The question here is at which pressure the volume per atom of GaBiTeSe2 (P3m1) reaches 26.3 Å³, within 0.1 Å³. We'll answer it with r2SCAN+D3(BJ) calculations in VASP 6.6.1. The runs are limited to 0, 0.5, 1 and 1.5 GPa, with nothing in between.

We start at 0 GPa and get 27.0 Å³. We know that pressure lowers the volume per atom. With the current value too high, the sensible next step is 1 GPa, and that gives 26.3 Å³. 1 GPa works, giving 26.3 Å³. We needed two runs to get there.